Which of the crystals of space group Pm that contain nitrogen meets the minimum direct gap requirement

We look for a crystal with a minimum direct gap of 2.01 eV, within 0.10 eV, among 11 crystals of space group Pm that contain nitrogen. Candidates are calculated one at a time with HSEsol, using VASP. The structures used here come from an earlier relaxation with r2SCAN.

The table below lists the mean atomic mass of each candidate, which is already known.

| candidate | mean atomic mass (u) |
|---|---|
| YScAlN3 | 33.8 |
| Sc2ZnSnN4 | 41.3 |
| SiGe5N8 | 35.9 |
| ScAl2GaN4 | 28.1 |
| ZnGa2SnN4 | 47.4 |
| Al2GaInN4 | 36.8 |
| AlGa2InPN3 | 44.3 |
| ScAl3B4N8 | 17.6 |
| La2Lu2N3F3 | 72.7 |
| ZnIn2SnN4 | 58.7 |
| ScAl3Ga4N8 | 32.3 |

In earlier results for crystals of space group Pm that contain nitrogen, the mean atomic mass and the minimum direct gap mostly move in opposite directions, so that a higher mean atomic mass tends to mean a smaller minimum direct gap. The candidates are picked with this in mind.

The first candidate is AlGa2InPN3, and its minimum direct gap comes out at 0.57 eV.

This is too low, so the next candidate has a lower mean atomic mass: ScAl2GaN4, whose mean atomic mass is 28.1 u. It gives 4.61 eV.

A linear estimate puts the target at a mean atomic mass of about 38.5 u. Of the remaining crystals, Al2GaInN4 comes closest with 36.8 u, and its calculation gives 2.87 eV.

A straight line through the last two results puts the target at a mean atomic mass of about 41.1 u. Of the candidates left, Sc2ZnSnN4 comes nearest, at 41.3 u, and it gives 1.99 eV.

The result lies within the tolerance, which makes this the crystal the search set out to find.